The question here is at which thickness of a film with (100) faces the minimum direct gap of Al4N3F3 (C2) reaches 3.78 eV, within 0.03 eV. We'll answer it with PBE0@PBE calculations in GPAW. The geometries come from an earlier relaxation with PBEsol. Keep in mind that the choices are 4.1, 8.1, 12.2 and 16.2 Å. We can't do a run at any other setting.

At 4.1 Å, the result is 2.55 eV.
Here the first run already used the outermost setting and landed too low. With only one side left to try, we take 8.1 Å, and the result is 3.59 eV.
The last step went the right way but not far enough, so we go further, to 12.2 Å. That gives 3.71 eV.
That moved us toward the target but not all the way, so we push on to 16.2 Å. It gives 3.78 eV.
That's within the tolerance of the target, so we can stop here.